The aim is to find, among 11 crystals that contain oxygen, one with a mean nearest-neighbour distance of 1.8063 Å (tolerance 0.0200 Å). Candidates are calculated one by one using SevenNet-0+D3(BJ) in SevenNet 0.13.0.

The mean atomic mass of each candidate is already known and is listed below.

\begin{tabular}{lr}
\hline
candidate & mean atomic mass (u) \\
\hline
ZnBe5O6 (Cm) & 17.2 \\
Al2O3 (C2/m) & 20.4 \\
ZrHfTi2O8 (Pmmm) & 41.1 \\
Sr2NiSeO6 (I4/m) & 40.9 \\
KCuO (I4/mmm) & 39.5 \\
Zr2HfTiO8 (Pmm2) & 44.7 \\
KTaO3 (cubic perovskite) & 53.6 \\
ScTaPb2O6 (P4/mmm) & 73.6 \\
ZrSiO4 (P2) & 30.6 \\
Sb3S3O2 (I4/mmm) & 61.7 \\
NaSbO3 (R-3) & 38.5 \\
\hline
\end{tabular}

The choice was guided by earlier results for crystals that contain oxygen: where the mean atomic mass is higher, the mean nearest-neighbour distance is mostly larger as well.

1. The search begins with Zr2HfTiO8, whose mean nearest-neighbour distance comes out at 2.0484 Å.
2. To bring the value down, a candidate with a lower mean atomic mass is needed. Al2O3, whose mean atomic mass is 20.4 u, gives 1.7929 Å.

The result lies within the tolerance, which makes this the crystal being looked for.